At what strain along [0001] under uniaxial stress does TaCrWC (P-3m1) reach a uniaxial stress of 4.47 GPa, within 0.80 GPa? To find out, I run calculations with LDA in Quantum ESPRESSO. The calculations can be set up at -2.4, -1.2, +1.2 and +2.4 %, and at no other settings.

The run at -1.2 % comes out at -4.24 GPa. The value so far is too low. Since more stretching needs more tensile stress, the next run moves to +2.4 %, which gives 7.89 GPa. The straight line through the two latest points crosses the target at roughly +1.4 %. At +1.2 %, the nearest setting, the value is 4.15 GPa. The target of 4.47 GPa is now met within the tolerance, so the search ends after three runs.